At which biaxial strain in its plane would the mean nearest-neighbour distance of C (single layer) come to 1.446 Å, within 0.002 Å? We answered this with r2SCAN runs in GPAW 26.7.0. The search was limited to the settings for which runs were possible, namely -1, 0, +1 and +2 %.

We started at 0 %, which gave 1.417 Å.

+1 % came next and gave 1.432 Å. It was chosen because the value had been too low and stretching a crystal usually moves its atoms apart.

A straight line through the last two runs reached the target at about +1.9 %. The nearest available setting was +2 %, which gave 1.446 Å.

This was within the tolerance, and the search ended after three runs.